Finding the biaxial strain in the (10-10) plane that gives ScInN2 (R-3m) a chosen density

The task is to find the biaxial strain in the (10-10) plane at which ScInN2 (R-3m) has a density of 6.674 g/cm³, within 0.020 g/cm³, using PBEsol in SIESTA. Calculations are available only at -2, -1, 0, +1 and +2 %.

The first result, at +2 %, is 6.312 g/cm³. The value so far is too low. Since stretching a crystal usually lowers its density, the next setting is 0 %, which gives 6.492 g/cm³.

A straight line through the last two runs reaches the target at about −2.0 %. The nearest available setting, −2 %, gives 6.680 g/cm³. The search therefore ends, since the result is within the tolerance.